Which of the crystals that contain molybdenum has the wanted heat capacity at 300 K

The aim is to find, among 12 crystals that contain molybdenum, one whose heat capacity at 300 K comes to 22.69 J/(K·mol of atoms), within 0.20 J/(K·mol of atoms). I ran PET-OMAD-S in UPET for one candidate at a time.

Earlier calculations give the mean nearest-neighbour distance for all candidates. I list them below.

```
candidate              mean nearest-neighbour distance (Å)
SrMo2PbO8 (I-4)                                     1.9122
RuMoSi (half-Heusler)                               2.4901
VMo (CsCl type)                                     2.6295
MoSb (WC type)                                      2.7091
Nb2Mo (I4/mmm)                                      2.7512
BaMo2PbO8 (I-4)                                     1.9247
WMoC2 (P-3m1)                                       2.1931
Cr3Mo (Fm-3m)                                       2.5145
NbMo3 (Fm-3m)                                       2.7371
TiMo2 (I4/mmm)                                      2.6780
TiMo (CsCl type)                                    2.7074
SrMoO4 (I4_1/a)                                     1.9079
```

Among crystals that contain molybdenum, the earlier calculations mostly pair a larger mean nearest-neighbour distance with a higher heat capacity at 300 K. I applied this rule only to crystals that contain molybdenum when choosing the next candidate.

I started with SrMo2PbO8, whose heat capacity at 300 K came out as 19.88 J/(K·mol of atoms).

That is too low, so I moved to a crystal with a larger mean nearest-neighbour distance: RuMoSi, at 2.4901 Å. It gave 22.56 J/(K·mol of atoms).

The value is close enough to 22.69 J/(K·mol of atoms), so this crystal is the one I wanted, found after two runs.